The target is an elastic constant C33 of 202 GPa, within 10 GPa. The candidates are 10 crystals of space group P3m1. Each run uses PET-OMat-S in UPET on one candidate. The volume per atom of each candidate is known from earlier calculations. The table lists these values.

```
candidate      volume per atom (Å³)
ZrNb5CN5                       11.2
Be2CdHgS4                      20.1
Be2CdHgTe4                     29.3
VGaGeC                         15.5
CoCu4O5                        11.7
Si4PbC5                        11.9
FeNiMo                         12.9
MgCd4Hg3Se4S4                  27.9
Al6SbN5                        13.1
Be2CdHgSe4                     23.4
```

The choice of candidates is guided by earlier results. For crystals of space group P3m1, those with a larger volume per atom mostly have a lower elastic constant C33.

The first candidate is FeNiMo. Its elastic constant C33 comes out as 333 GPa. The target is lower than this. A larger volume per atom is needed. Be2CdHgS4, with 20.1 Å³, yields 157 GPa. Too low a value calls for a smaller volume per atom. The next candidate is VGaGeC, at 15.5 Å³. The result is 186 GPa. The straight line through the last two results points to a volume per atom of about 13.0 Å³. The next candidate is Al6SbN5, at 13.1 Å³. Its value is 202 GPa. This is within the tolerance. This crystal is the one sought.